I wanted the share of Si replaced by P at which Si4GeC3 (P-43m) has a lattice parameter a of 4.664 Å, to within 0.002 Å. To find it, I ran PBEsol in GPAW. The only settings available for runs are 0, 6.25, 12.5 and 25 %.

First run: 12.5 %, result 4.648 Å. The result is too low. I made a second run at 25 % to find the direction, and it gives 4.633 Å. That step went the wrong way, so I tried 6.25 %, on the other side. It gives 4.656 Å. Not far enough yet, so the next run is further along at 0 %, which gives 4.664 Å. This lies within the tolerance, which ends the search after four runs.